There are 8 films that contain oxygen to choose from. We want one with an ionisation energy of 7.207 eV, give or take 0.100 eV. Each candidate is calculated in turn with LDA in CP2K 2026.2. Earlier calculations supply one number per candidate: its mean nearest-neighbour distance. The table gives these numbers.

\begin{tabular}{lrrr}
\hline
candidate & crystal structure & film & mean nearest-neighbour distance (Å) \\
\hline
CaMgZnO3(001) & – & 9 Å, Ca at the surface & 2.10 \\
HgSO4(100) & Pmn2\_1 & 16.4 Å & 1.61 \\
MgZnO2(110) & P4/mmm & 6.4 Å & 2.10 \\
SnO2(001) & Fd-3m & 9.0 Å & 2.05 \\
YPO4(110) & I4\_1/amd & 9.7 Å & 1.66 \\
CaSnO3(10-11) & R-3 & 9.1 Å & 2.04 \\
TiSnO4(010) & Cmmm & 13.3 Å & 1.94 \\
Ti2SO3(001) & – & 9 Å, S at the surface & 1.89 \\
\hline
\end{tabular}

Earlier results give a useful hint, at least for films that contain oxygen. The mean nearest-neighbour distances and ionisation energies mostly move in opposite directions. So a candidate with a larger mean nearest-neighbour distance likely has a lower ionisation energy. YPO4(110) comes first. It gives 7.696 eV. That is too high. So the next crystal should have a larger mean nearest-neighbour distance. We pick Ti2SO3(001), with 1.89 Å. It gives 7.179 eV. This crystal is the one that was sought, and the search stops.